Calculations with TPSS in VASP are used to locate the biaxial strain in the (001) plane at which Mg2AlAgSe4 (I-42m) has a volume per atom of 25.993 Å³, within 0.010 Å³. Calculations are available only at 0, +0.8, +1.6 and +2.4 %.

The search starts at 0 %, where the result is 25.897 Å³. So far the value is too low. It is known that stretching a crystal usually gives it more volume. The next run accordingly used +1.6 % and obtained 26.086 Å³.

A straight line through the previous two results crosses the target at about +0.81 %. Taking the nearest available setting, +0.8 %, yields 26.000 Å³. This meets the target 25.993 Å³ within the tolerance, and no further run is needed.